**Tuning the volume per atom of LaCu2Sn2 (P4/nmm) by strain along [001] under uniaxial stress**

At which strain along [001] under uniaxial stress the volume per atom of LaCu2Sn2 (P4/nmm) reaches 21.631 Å³, within 0.010 Å³, is determined below by a series of PET-MAD-S 1.6 calculations in UPET. The available runs are restricted to the settings 0, +1.5, +3 and +4.5 %.

Starting at 0 %, the calculation returns 21.333 Å³. It is known that stretching a crystal usually gives it more volume. With the present value too low, the appropriate next setting is +3 %, and it gives 21.521 Å³.

Drawing a straight line through the two most recent results gives about +4.8 % for the target. The run at +4.5 %, the nearest available setting, gives 21.631 Å³. The result agrees with the target of 21.631 Å³ within the tolerance, so no further run is needed.